The formation energy is to be −1.281 eV/atom, within 0.100 eV/atom, for one of 13 crystals of space group Pmm2. Candidates are calculated singly with PBE, using the unnamed plane-wave code.

Earlier calculations give the mean nearest-neighbour distance of each candidate, listed below.

```
candidate     mean nearest-neighbour distance (Å)
Zn3Ga2Ag3                                  2.7692
HfTi3Si4                                   2.6226
Mn2FeCo3Ni6                                2.4996
ScTa2V                                     2.8152
BaSrHfPbO6                                 2.2352
Zn3Ag3Pb2                                  2.8241
Zr2HfNbO8                                  2.0655
MnFe2Pd7Pt2                                2.7385
BaSrZrPbO6                                 2.2343
Y2Sc3Al2InN8                               2.2006
Mg2CdHgSe4                                 2.6231
NaSbTeS                                    2.8220
Pb4Te2SeS                                  3.0863
```

For crystals of space group Pmm2, earlier results show the formation energy is mostly higher where the mean nearest-neighbour distance is larger. That points the way.

The calculation for NaSbTeS, taken first, gives −0.432 eV/atom. The value is too high. Moving to a smaller mean nearest-neighbour distance, Mg2CdHgSe4 (2.6231 Å) gives −0.829 eV/atom. From the last two results, a straight line places the target at about 2.3966 Å in mean nearest-neighbour distance. We take Mn2FeCo3Ni6 (2.4996 Å) and obtain −0.048 eV/atom. For Mn2FeCo3Ni6 the value moved the wrong way, so the mean nearest-neighbour distance is clearly not the only factor. The search carries on. Since the value exceeds the target, we choose a smaller mean nearest-neighbour distance: Y2Sc3Al2InN8 (2.2006 Å), which gives −1.218 eV/atom. The result agrees with the target of −1.281 eV/atom within the tolerance, so this is the crystal sought.